For NbBi2O6 (Pbca), the pressure giving a lattice parameter c of 16.523 Å (within 0.080 Å) is determined by a series of CHGNet 0.3.0 runs in the chgnet package. Calculations are available for 0, 5, 10 and 20 GPa only.

The first calculation, at 0 GPa, results in 17.196 Å.

It is known that pressure usually shortens the lattice parameters. As the current value is too high, 10 GPa is run next and gives 16.091 Å.

A straight line through the last two runs reaches the target at about 6.1 GPa. The nearest available setting, 5 GPa, gives 16.542 Å.

The target is thus met within the tolerance after three runs.